Target: shear modulus of 72.7 GPa (tolerance 1.0 GPa). Candidates: 11 crystals with the Heusler structure. Method: LDA, Quantum ESPRESSO, one candidate per run. For each candidate, the mean nearest-neighbour distance from earlier calculations is listed below.

```
candidate  mean nearest-neighbour distance (Å)
LiAl2Ru                                   2.57
TaInNi2                                   2.61
LiIn2Rh                                   2.75
LiCu2Ge                                   2.48
TaNi2Pb                                   2.66
Al2CuRh                                   2.55
ScAlCu2                                   2.62
ScGaNi2                                   2.55
TiInAg2                                   2.80
Al2CoCu                                   2.47
TiAlCu2                                   2.55
```

Among crystals with the Heusler structure, a larger mean nearest-neighbour distance has mostly gone with a lower shear modulus in earlier results, and the search uses this.

The search starts with TiInAg2, which gives 28.4 GPa. The result falls short of the target. The next choice, Al2CoCu, has a smaller mean nearest-neighbour distance of 2.47 Å and gives 73.4 GPa. With 73.4 GPa, Al2CoCu meets the target of 72.7 GPa after two runs.